This section finds the biaxial strain in the (0001) plane that gives ZnS (wurtzite) an elastic constant C12 of 44.7 GPa. The tolerance is 0.8 GPa. PBEsol calculations in Quantum ESPRESSO 7.5 are used. The available settings are 0, +1, +2 and +3 %. No other settings can be run.

The search begins at +2 %, which gives 50.4 GPa. Too high. A second run at +3 % is needed to see the trend. It gives 45.2 GPa. This is within the tolerance, so the search ends.